We searched 14 crystals that contain tellurium for a crystal whose density equals 9.29 g/cm³ to within 0.20 g/cm³, calculating one candidate at a time with LDA in GPAW. The search was guided by the known mean atomic mass of each candidate, given in the table below.

| candidate | structure | mean atomic mass (u) |
|---|---|---|
| NbMoTe2Se2 | P-6m2 | 100.3 |
| InCuTe2 | P-4m2 | 108.4 |
| MgHg2Te3 | P3m1 | 134.7 |
| Sc2GeTe2S2 | I-4m2 | 68.8 |
| Sn3TeSeS | P3m1 | 99.1 |
| KLiTe | P4/nmm | 57.9 |
| SnTe2 | CdI2 type | 124.6 |
| YTlTe2 | R-3m | 137.1 |
| K2Te | P6_3/mmc | 68.6 |
| TeSe5 | P1 | 87.1 |
| Pb2TeS | R-3m | 143.5 |
| Cd3HgTe3S | R3m | 119.1 |
| HgPb2Te3 | P-3m1 | 166.3 |
| CaAgTeF | P4/nmm | 73.6 |

The choice was guided by earlier results for crystals that contain tellurium, in which a higher mean atomic mass mostly went with a higher density.

For KLiTe, the first crystal calculated, the result was 3.49 g/cm³.

The result was too low, so a crystal with a higher mean atomic mass was chosen next: HgPb2Te3, with a mean atomic mass of 166.3 u. It gave 9.18 g/cm³.

This crystal met the requirement, and the search ended after two runs.